For Mn3FeNi4 (P4/mmm), we search for the biaxial strain in the (001) plane that gives a density of 8.125 g/cm³ within 0.006 g/cm³. The runs use PBEsol in VASP. Calculations are available only at -2, -1, 0, +1 and +2 %.

The search begins at +2 %, with a result of 8.104 g/cm³. The current result is too low. It is known that stretching a crystal usually lowers its density. The search therefore moves to +1 %, which gives 8.125 g/cm³. The result lies within the tolerance. The search ends after two runs.